**Search over pressure for the band gap of AsOF (Cc)**

Goal: find the pressure at which the band gap of AsOF (Cc) reaches 7.30 eV, within 0.05 eV. Calculated with DD-RSH-CAM in VASP. Note on geometry. Relaxed earlier with HSE06+D3, a different method. The available settings are 0, 2, 4 and 8 GPa. Nothing in between can be run.

First calculation at 0 GPa gives 7.72 eV. The first run used the setting at one end of the range. Its value was too high. Only settings on one side are left, so 4 GPa is next. It gives 7.11 eV. By a straight line through the last two points, the target lies at about 2.8 GPa. The run at 2 GPa, the closest setting available, gives 7.33 eV. Close enough to 7.30 eV. Search done after three runs.